Calculations with Quantum ESPRESSO at the PBEsol level are used to find the biaxial strain in the (001) plane at which PbSe (rock salt) has a maximum zone-centre phonon frequency without LO shift of 66 cm⁻¹ ± 3 cm⁻¹. Calculations are available only at -2.4, -1.6, -0.8 and 0 %.

At −1.6 %, the first calculation yields 74 cm⁻¹.

Too high. To find the direction, the next run is made at 0 %, giving 51 cm⁻¹.

Fitting a straight line to the last two results puts the target near −1.04 %. The run at −0.8 %, the closest available setting, gives 61 cm⁻¹.

The search ends without a match. The target 66 cm⁻¹ lies between the results for the adjacent settings −1.6 % and −0.8 %, and both are outside the tolerance. −0.8 % comes closest (61 cm⁻¹). A straight line between the two results gives about −1.11 %.